**Screening crystals that contain tungsten for a target mean nearest-neighbour distance**

Which of the 11 crystals that contain tungsten has a mean nearest-neighbour distance of 2.103 Å, to within 0.030 Å? The mean nearest-neighbour distance is calculated for one candidate at a time with r2SCAN in VASP.

The candidates, with their known values of mean atomic mass, are as follows.

\begin{tabular}{lrr}
\hline
candidate & structure & mean atomic mass (u) \\
\hline
Mg4WSiO8 & P3m1 & 31.22 \\
W5Mo2N7 & P-6m2 & 86.37 \\
MgWO4 & P2/c & 45.36 \\
KNbZnWO6 & F-43m & 47.72 \\
Zr2TiWSi4 & Pmm2 & 65.81 \\
WMoSiC & P3m1 & 79.97 \\
ZrWC2 & Pmm2 & 74.77 \\
TaNbW2Si5 & Cm & 86.88 \\
Ta3Cr3W2N4 & P4mm & 93.55 \\
WSiO4 & I4\_1md & 45.99 \\
AlPtW6 & Pm-3 & 165.64 \\
\hline
\end{tabular}

Earlier results for crystals that contain tungsten show that those with a higher mean atomic mass mostly have a larger mean nearest-neighbour distance, and this guides the choice of the next candidate.

1. First, W5Mo2N7 is calculated, giving 2.171 Å.
2. Too high. The next choice is WMoSiC, whose mean atomic mass of 79.97 u is lower, and it yields 2.287 Å.
3. The result for WMoSiC moved away from the target, contrary to the rule of thumb, so the mean atomic mass does not determine the outcome on its own. The search continues. As the value exceeds the target, a crystal with a lower mean atomic mass is chosen next. This is KNbZnWO6, at 47.72 u, and the result is 2.120 Å.

As this falls within the tolerance, the search ends with this crystal after three runs.